The question was at which pressure the maximum zone-centre phonon frequency without LO shift of Ir (hcp) reaches 217 cm⁻¹, to within 1 cm⁻¹. I've tried to answer it with LDA calculations in VASP 6.6.1. The set-up only allows runs at 0, 5, 10, 15 and 20 GPa, so I can't check any intermediate values.

At 0 GPa, the starting point, the result was 210 cm⁻¹. The opening run took the setting at one limit of the range and fell short. Every remaining candidate therefore lay on one side, and 5 GPa came next, giving 217 cm⁻¹. That falls within the tolerance, so no further runs were needed.